**The lattice parameter a of InP (wurtzite) as a function of pressure**

The task is to find the pressure at which InP (wurtzite) has a lattice parameter a of 4.139 Å, to within 0.002 Å. The calculations use PBEsol in GPAW. Only the settings 0, 0.5, 1 and 1.5 GPa are available for runs.

We start at 0 GPa and obtain 4.145 Å. So far the result is too high. We know that pressure usually shortens the lattice parameters. This points to 1 GPa as the next setting, which gives 4.125 Å.

From the last two runs, a linear estimate gives roughly 0.30 GPa. The nearest setting is 0.5 GPa, with a result of 4.135 Å. No available setting meets the target of 4.139 Å. It lies between the results for the neighbouring settings 0 GPa and 0.5 GPa, but both miss the tolerance. The best of the two is 0.5 GPa, which gives 4.135 Å. Linear interpolation places the target near 0.30 GPa.